The aim is to find which of 14 crystals that contain magnesium has a band gap of 1.60 eV, within 0.10 eV. The band gap is calculated for one candidate at a time, with PBE in CP2K 2026.2. The formation energy of each candidate is known from earlier calculations. The following table lists these values.

<table>
<tr><th>candidate</th><th>structure</th><th>formation energy (eV/atom)</th></tr>
<tr><td>MgCd2HgSe4</td><td>Pmm2</td><td>-0.6673</td></tr>
<tr><td>MgZn4CdSe2S4</td><td>C222</td><td>-0.8344</td></tr>
<tr><td>Mg7V</td><td>Fm-3m</td><td>0.1747</td></tr>
<tr><td>MgZn3Se4</td><td>I-42m</td><td>-0.8448</td></tr>
<tr><td>Mg5ZnO6</td><td>Cmmm</td><td>-2.4561</td></tr>
<tr><td>MgZn2</td><td>P6_3/mmc</td><td>-0.1119</td></tr>
<tr><td>MgCdCo4O8</td><td>F-43m</td><td>-1.2783</td></tr>
<tr><td>Mg2WMoO8</td><td>C2</td><td>-2.3217</td></tr>
<tr><td>MgSiO3</td><td>C2/c</td><td>-2.6908</td></tr>
<tr><td>MgZn2S3</td><td>P3m1</td><td>-1.0107</td></tr>
<tr><td>MgCd2Ag4Sn</td><td>R-3m</td><td>-0.0471</td></tr>
<tr><td>CaMg2HgO4</td><td>R3m</td><td>-2.0180</td></tr>
<tr><td>MgZn2Ni</td><td>P4/mmm</td><td>-0.1353</td></tr>
<tr><td>MgZn2Se3</td><td>P3m1</td><td>-0.8652</td></tr>
</table>

The choice of candidates rests on earlier results for crystals that contain magnesium. In these, the band gap is mostly smaller where the formation energy is higher.

The first candidate, Mg2WMoO8, gives 3.26 eV.

Since the result is too high, MgZn2S3 is chosen next for its higher formation energy of -1.0107 eV/atom. It yields 2.20 eV.

Line through the last two results: formation energy ≈ -0.2686 eV/atom. Nearest candidate left is MgZn2Ni at -0.1353 eV/atom. It gives 0.00 eV.

A straight line through the last two results puts the target at a formation energy of about -0.7720 eV/atom. Of the crystals left, MgZn4CdSe2S4 comes nearest (-0.8344 eV/atom) and gives 1.56 eV.

This crystal is therefore the one that was sought.